**Finding a crystal with a chosen density of states near the Fermi level among crystals of space group Pmmm**

The question in this section is which of 13 crystals of space group Pmmm has a density of states near the Fermi level of 0.39 states/eV per atom, to within 0.03 states/eV per atom. The density of states near the Fermi level was calculated one candidate at a time with PBE in Quantum ESPRESSO. The geometries come from an earlier relaxation with PBEsol.

The table below gives the mean atomic mass of every candidate, which was known beforehand.

| candidate | mean atomic mass (u) |
|---|---|
| TiNbV2Si4 | 44.37 |
| TiAlCoRh | 59.17 |
| Al7Pt | 47.99 |
| MnCoNi5Au | 75.54 |
| Sc2ZrAs2Se2 | 69.85 |
| TaCoRuMo | 109.23 |
| ZrTi3Si4 | 43.40 |
| ZnGeB4 | 30.21 |
| Y2PICl2 | 67.76 |
| FePdPt2 | 138.11 |
| FeNiPt2 | 126.17 |
| ScCrH2 | 24.74 |
| Pb3Sb | 185.84 |

The choice of candidates was guided by earlier results for crystals of space group Pmmm, in which a higher mean atomic mass is mostly accompanied by a higher density of states near the Fermi level.

I began with Y2PICl2, which gives 0.23 states/eV per atom.

Since the result is too low, I moved to MnCoNi5Au, whose mean atomic mass is higher at 75.54 u, and this gives 1.12 states/eV per atom.

The value is above the target, so the next candidate has a lower mean atomic mass. This is Sc2ZrAs2Se2 (69.85 u), which gives 0.39 states/eV per atom.

This lies close enough to the target of 0.39 states/eV per atom, so the search ended with this crystal after three runs.